We look for the pressure at which the density of ZnGe4S5 (I4/mmm) reaches 4.89 g/cm³ within 0.02 g/cm³, and answer this with PBEsol calculations in Quantum ESPRESSO. The available settings are 0, 2, 4 and 6 GPa, and no others.

At 0 GPa, the first run yields 4.64 g/cm³. So far the result is too low, and pressure raises the density. The search therefore continues with 4 GPa and obtains 4.90 g/cm³. With this value inside the tolerance, no further run is needed.